**Tuning HfS2 (CdI2 type) to a chosen density by varying the biaxial strain in the (0001) plane**

For HfS2 (CdI2 type), we look for the biaxial strain in the (0001) plane at which the density comes to 6.133 g/cm³ within 0.010 g/cm³. All runs use PBE+D3(BJ) and are done in GPAW 26.7.0. Runs can be done at -1, -0.5, 0, +0.5 and +1 %, but not at any setting in between or beyond.

We start at −1 % and get 6.331 g/cm³. So far the value is too high. Since stretching a crystal usually lowers its density, the next setting to try is 0 %, which gives 6.229 g/cm³. From a straight line through the two latest results, the target should be reached at about +0.94 %. Running at +1 %, the nearest option, gives 6.131 g/cm³. This result is close enough, so no further runs are needed.

The following table gathers the runs above, listed in the sequence in which they were performed.

```
strain (%)  density (g/cm³)
−1                    6.331
0                     6.229
1                     6.131
```